This search asks which pressure gives Ca2ZrSnO6 (P4/mmm) a lattice parameter a of 4.116 Å, with a tolerance of 0.004 Å. The answer comes from a series of calculations with PBE in VASP. Only 0, 2.5, 5, 7.5 and 10 GPa are available as settings for the runs, and any answer must be chosen from among them.

We begin with a first run at 2.5 GPa, which gives 4.093 Å. With a value that is too low, we can use what physics tells us to pick the next setting. In this case pressure usually shortens the lattice parameters, which points toward 0 GPa, and that setting gives 4.115 Å. This is close enough to 4.116 Å to count as a match, so no further runs are needed. In total we made two runs.